### The hunt for a set electron affinity among sheets that contain yttrium

Which of 9 sheets that contain yttrium has an electron affinity of 3.600 eV, within 0.070 eV? Calculations with PBE+D3(BJ) in VASP, one candidate at a time, can find out. For every candidate, the band gap is known from previous calculations:

| candidate | form | band gap (eV) |
|---|---|---|
| YScCl6 | single layer | 4.156 |
| YBr3 | 3 layers | 3.748 |
| Y2Te2Se | parallel, Te over Y | 0.655 |
| Y2Se3 | 2 layers | 1.802 |
| GdYBr6 | 2 layers | 2.278 |
| YBiI6 | 2 layers | 2.967 |
| YCl3 | single layer | 5.001 |
| LuYCl6 | 2 layers | 4.941 |
| YIO | single layer | 3.525 |

Previous results offer a hint for sheets that contain yttrium: where the band gap is larger, the electron affinity is mostly smaller.

1. First up is Y2Se3, with a result of 4.711 eV.
2. Above the target, then. Next in line is YBr3, chosen for its larger band gap of 3.748 eV, and it gives 3.609 eV.

This is the crystal the search was looking for, found after two runs.